Among 10 crystals of space group C2/m, one with a minimum direct gap of 4.87 eV, within 0.20 eV, was sought by calculating candidates in sequence with VASP 6.6.1 and HSE06. The geometry of each crystal comes from a prior relaxation with r2SCAN.

The mean atomic mass of each candidate is already known and is listed below.

```
candidate   mean atomic mass (u)
NbCuS3                     50.53
Sc2O3                      27.58
NaAuO2                     62.99
ScInCu2O4                  43.86
La2ScAlO6                  44.58
V2CdO6                     34.48
ScInO3                     41.55
YCN                        38.31
YSc4InN6                   38.97
TiPtSn2Se8                 92.68
```

Earlier results show a tendency among crystals of space group C2/m: a higher mean atomic mass mostly goes with a smaller minimum direct gap. This served as a guide for the choice.

A first calculation for Sc2O3 gave 5.74 eV. This is too high, so I turned to a crystal with a higher mean atomic mass: YCN, whose mean atomic mass is 38.31 u. It gave 2.27 eV. I estimated the required mean atomic mass at about 30.27 u with a straight line through the last two points. V2CdO6, at 34.48 u, was the closest match left and gave 4.11 eV. The results and the search rule place the wanted crystal at a mean atomic mass between 27.58 u and 34.48 u. Because no untried candidate lies in that range, the search ends here after three runs. Of the crystals computed, V2CdO6 came nearest, at 4.11 eV.